Which of 12 crystals that contain arsenic has a density of 5.072 g/cm³, within 0.070 g/cm³? The density is calculated with r2SCAN in GPAW, one candidate at a time. The mean atomic mass is already known for each candidate:

| candidate | structure | mean atomic mass (u) |
|---|---|---|
| Cu4As2Se | P-6m2 | 69 |
| BaHgAsF | P4/nmm | 108 |
| AlGa2As3 | Cm | 65 |
| Al2Ga6As7P | Cm | 64 |
| Ga3As2P | P3m1 | 65 |
| V4AsPC2 | P-3m1 | 42 |
| Sc4AsP3 | Pm-3m | 43 |
| Ga4Sb2AsP | Pm | 79 |
| AlInAsN | P3m1 | 58 |
| Ga3AsP2 | P3m1 | 58 |
| AlGa2In2SbAs4 | Cm | 82 |
| AlIn2SbAs2 | I-4m2 | 88 |

Earlier data on crystals that contain arsenic show that the density is mostly higher where the mean atomic mass is higher. This holds for crystals that contain arsenic and directs the search.

First, BaHgAsF is calculated: 7.552 g/cm³.

This is too high, so a crystal with a lower mean atomic mass is next: AlInAsN, at 58 u. It gives 5.093 g/cm³.

The search ends with this crystal, which meets the target of 5.072 g/cm³ after two runs.